The question was which of 8 films with (10-10) faces reaches an electron affinity of 3.84 eV within 0.04 eV, and we answered it by calculating one candidate at a time with PBE in GPAW 26.7.0. The table below lists the band gap of each candidate, as known from earlier calculations.

\begin{tabular}{lrrr}
\hline
candidate & crystal structure & film & band gap (eV) \\
\hline
InAs(10-10) & wurtzite & 7.6 Å & 0.79 \\
NaS(10-10) & P-62m & 4.4 Å & 1.09 \\
HfSiC2(10-10) & P6\_3mc & 8.8 Å & 0.52 \\
Si5SnC6(10-10) & P31m & 9.5 Å & 1.72 \\
K2PtF6(10-10) & P-3m1 & 20.4 Å & 2.46 \\
Si3Sn(10-10) & P-3m1 & 7.0 Å, H-capped & 0.57 \\
AlAs(10-10) & wurtzite & 3.5 Å & 2.38 \\
HfSiO4(10-10) & P6\_3mc & 5.1 Å & 4.46 \\
\hline
\end{tabular}

Among films with (10-10) faces, a larger band gap has mostly gone with a smaller electron affinity in earlier results, and this guides which candidate to try.

1. For AlAs(10-10), the first candidate, the electron affinity is 3.24 eV.
2. Since the result is too low, we chose NaS(10-10), whose band gap is smaller at 1.09 eV, and obtained 2.43 eV.
3. With NaS(10-10) the value moved the wrong way, so the band gap is not the only factor at work, and we carried on with the remaining candidates. Since the result is too low, we chose HfSiC2(10-10), whose band gap is smaller at 0.52 eV, and obtained 3.99 eV.
4. A straight line through the last two results puts the target at a band gap of about 0.57 eV. Of the remaining candidates, Si3Sn(10-10) (0.57 eV) comes nearest, and it gives 3.83 eV.

That is close enough to the target, 3.84 eV, and the search ends with this crystal after four runs.